## The minimum direct gap of crystals of three elements: a targeted search

We look for a crystal among 11 crystals of three elements whose minimum direct gap is 1.94 eV, to within 0.20 eV. Each candidate is calculated separately with DD-PBE0, using the unnamed code. We took the crystal structures from an earlier relaxation with r2SCAN. The following table gives the known mean atomic mass of the candidates.

| candidate | structure | mean atomic mass (u) |
|---|---|---|
| ScCuS2 | I-42d | 43.2 |
| LaNbO4 | C2/m | 49.3 |
| BaZrN2 | P4/nmm | 64.1 |
| NaAlS2 | I-42d | 28.5 |
| In2Se2S | Imm2 | 83.9 |
| YNbO4 | C2/m | 41.0 |
| Al2Se2S | Imm2 | 48.8 |
| LiAlS2 | I-42d | 24.5 |
| HfRhBi | half-Heusler | 163.5 |
| AlAuSe2 | I-42d | 95.5 |
| AlGaS5 | I-4 | 36.7 |

For crystals of three elements, earlier results indicate that the minimum direct gap is mostly smaller when the mean atomic mass is higher. The next candidate is chosen with this in mind.

1. The first candidate is ScCuS2. Its minimum direct gap comes out as 2.29 eV.
2. The result is above the target. We therefore choose a candidate with a higher mean atomic mass, namely LaNbO4 (49.3 u), and obtain 5.83 eV.
3. The result for LaNbO4 moved away from the target, against the rule of thumb. So the mean atomic mass is not all that counts. We continue the search. Since we are above the target, we move to a higher mean atomic mass. HfRhBi, at 163.5 u, gives 0.45 eV.
4. That is too low, so a crystal with a lower mean atomic mass is next: AlAuSe2, with a mean atomic mass of 95.5 u. It gives 0.91 eV.
5. The value falls short of the target. A candidate with a lower mean atomic mass is In2Se2S (83.9 u), and its result is 1.85 eV.

The search ends with In2Se2S, whose value of 1.85 eV meets the target of 1.94 eV, after five runs.